Calculations with the unnamed plane-wave code at the r2SCAN+D4 level are applied to 9 crystals that contain selenium, one at a time, to find a crystal whose effective hole mass is 0.274 mₑ within 0.010 mₑ.

The band gap of each candidate is known from earlier calculations and is listed in the following table.

| candidate | structure | band gap (eV) |
|---|---|---|
| GaInSeS | P-6m2 | 1.16 |
| Ga4TeSe2S | P3m1 | 1.10 |
| Ga2AgAsSe2 | I-4m2 | 0.40 |
| Mg6Se5S | P-62m | 3.26 |
| In4Se3S | Pm | 0.95 |
| Ga3InSe4 | P2_1/m | 1.23 |
| Ga3InSe2S2 | P3m1 | 1.53 |
| Mg4ZnCdSe6 | P3m1 | 2.13 |
| Bi2TeSeS | R3m | 1.31 |

The choice of candidates was guided by earlier results for crystals that contain selenium, in which a larger band gap is mostly accompanied by a larger effective hole mass.

The first calculation, for Mg6Se5S, returns 0.503 mₑ.

As the result exceeds the target, the search turns to a crystal with a smaller band gap, namely Mg4ZnCdSe6 (2.13 eV), and obtains 0.540 mₑ.

Contrary to the guiding rule, the result for Mg4ZnCdSe6 lies further from the target, so factors other than the band gap also play a part. Because the last value is too high, Ga2AgAsSe2 is chosen next for its smaller band gap of 0.40 eV, yielding 0.151 mₑ.

The linear estimate points to a band gap of about 0.95 eV, and among the crystals still available In4Se3S, at 0.95 eV, lies closest. It gives 0.269 mₑ.

As this result meets the target within the tolerance, this crystal is the one being looked for, and the search was complete after four runs.